The aim of this numerical experiment is to find, among 10 hafnium vacancies, one whose defect formation energy is 3.665 eV within 0.500 eV. The defect formation energy is calculated with SevenNet-l3i5 in SevenNet, one candidate at a time. The starting point is the outward shift of the neighbours of the candidates, taken from earlier calculations and given in the following table.

```
candidate   crystal structure                                      defect  mean outward shift of neighbours (Å)
HfGeO4                   Cmmm                Hf vacancy, cell of 47 atoms                                 0.141
Hf3SnO8                  Immm  Hf vacancy (site 2 of 2), cell of 23 atoms                                 0.315
Hf2TaC3                I4/mmm                Hf vacancy, cell of 29 atoms                                 0.091
BaSrHfTiO6              F-43m                Hf vacancy, cell of 39 atoms                                 0.095
Hf3TiN4                 Pm-3m                Hf vacancy, cell of 31 atoms                                 0.075
HfMoCN                   P3m1                Hf vacancy, cell of 35 atoms                                 0.072
MgZrHf2                  Pmm2  Hf vacancy (site 3 of 4), cell of 23 atoms                                −0.017
Hf2CN                    P2/m  Hf vacancy (site 1 of 4), cell of 23 atoms                                 0.106
ZrHf5N6                 P-3m1  Hf vacancy (site 2 of 3), cell of 35 atoms                                 0.123
ZrHfSe4                     –         Hf vacancy, sheet, cell of 35 atoms                                 0.070
```

Earlier results for hafnium vacancies show that those with a larger outward shift of the neighbours mostly also have a higher defect formation energy, and this guides the choice of the next candidate.

The search starts with the Hf vacancy in HfMoCN, whose defect formation energy is calculated to be 2.251 eV. The result is below the target, so we continue with the Hf vacancy in BaSrHfTiO6, a candidate with a larger outward shift of the neighbours (0.095 Å), and obtain 15.316 eV. The straight line through the last two results hits the target near 0.074 Å in outward shift of the neighbours. Of the crystals left, the Hf vacancy in Hf3TiN4 is nearest, with 0.075 Å. It comes out at 2.697 eV. To raise the value toward the target, a crystal with a larger outward shift of the neighbours is chosen next: the Hf vacancy in Hf2TaC3, at 0.091 Å, which gives 6.987 eV. With the target set at 3.665 eV, the computed values and the rule behind the search indicate that the crystal sought should have an outward shift of the neighbours somewhere between 0.075 Å and 0.091 Å. None of the untried candidates lies in that range, so the search ends after four runs. The result that came nearest was 2.697 eV, obtained for the Hf vacancy in Hf3TiN4.